The volume per atom of crystals of space group Imm2 and the search for a specified value

Calculations with LDA, performed in VASP 6.6.1 for one candidate at a time, are used to find which of 10 crystals of space group Imm2 has a volume per atom of 22.5 Å³ to within 0.4 Å³. As a basis for the selection, the table lists the previously known mean atomic mass of each candidate.

| candidate | mean atomic mass (u) |
|---|---|
| B3SbAs2 | 50.7 |
| Cr3MoN2 | 46.7 |
| AlIn2AsP2 | 65.6 |
| Al2GaAs3 | 58.1 |
| Ga3SbP2 | 65.5 |
| CoNiOsSi6 | 52.9 |
| Al3SbP2 | 44.1 |
| MgZn2Te3 | 89.6 |
| B3SbP2 | 36.0 |
| CoAuSn2 | 123.3 |

Earlier results for crystals of space group Imm2 show that those with a higher mean atomic mass mostly have a larger volume per atom. This guides the choice of candidates. The first candidate is AlIn2AsP2, with a calculated volume per atom of 23.9 Å³. As the result exceeds the target, the next candidate should have a lower mean atomic mass. Al2GaAs3, at 58.1 u, is chosen and yields 22.4 Å³. This crystal therefore meets the target of 22.5 Å³, and the search concludes after two runs.